# A crystal with a chosen band gap, picked from crystals of space group Cm

Target: a band gap of 4.2 eV, within 0.2 eV. Candidates: 16 crystals of space group Cm. Each is calculated in turn with r2SCAN in VASP 6.6.1. For every candidate, the mean atomic mass is already known. It is listed below.

```
candidate  mean atomic mass (u)
AlGa3P4                      45
MgO                          20
CuI                          95
PtS2                         86
ScAl7N8                      22
Ga3BAs4                      65
RbMgSbO3                     47
BeSe                         44
W2N3                         82
SnSe                         99
HfO2                         70
Al3BSb4                      72
NiSi16                       30
MgZn3O4                      36
YAl7N8                       24
Ga3AlAs4                     67
```

For crystals of space group Cm, earlier results indicate that the band gap is mostly smaller where the mean atomic mass is higher. The search uses this to decide which candidate to try.

First candidate: Ga3AlAs4, with 1.2 eV. This is too low. The next candidate is MgO, whose mean atomic mass is lower, at 20 u. It gives 4.1 eV. This crystal meets the target. Done.